Which of 16 crystals of three elements has a volume per atom of 10.47 Å³, within 1.00 Å³? The volume per atom is calculated with PBE in VASP 6.6.1, one candidate at a time. Each candidate's mean atomic mass is known beforehand and shown in the table below.

| candidate | structure | mean atomic mass (u) |
|---|---|---|
| CaTeI3 | P6mm | 110 |
| Mg3CdTe4 | P3m1 | 87 |
| Cd3TeSe2 | P6/mmm | 104 |
| ScAl2As3 | P-62m | 54 |
| W2MoC4 | I4/mmm | 73 |
| LiSi2N2 | I4/mmm | 18 |
| MgZn2Te3 | P1 | 90 |
| LiMg2Sn2 | P-3m1 | 59 |
| Zn3In4O | P-3m1 | 84 |
| TaCuP2 | R-3m | 77 |
| NaTa3O2 | P4/mmm | 100 |
| Ga4SeS3 | P3m1 | 57 |
| Ga3InP2 | P4mm | 64 |
| TiH3Br | Pm-3m | 26 |
| CuBiH3 | cubic perovskite | 55 |
| TaW2Ge3 | P-4m2 | 128 |

For crystals of three elements, earlier results indicate that the volume per atom is mostly larger where the mean atomic mass is higher, which informs the choice of candidate. For the first candidate, TaW2Ge3, the result is 17.37 Å³. Too high. Next comes CaTeI3, whose mean atomic mass is lower at 110 u, and it gives 55.15 Å³. With CaTeI3, the result moved away from the target, against expectation from mean atomic mass. Other factors play a part, and the search goes on. LiSi2N2 follows, as its mean atomic mass of 18 u is lower and the last result was too high. The result is 10.00 Å³. That value lies within the tolerance, and the search among crystals ends here after three runs.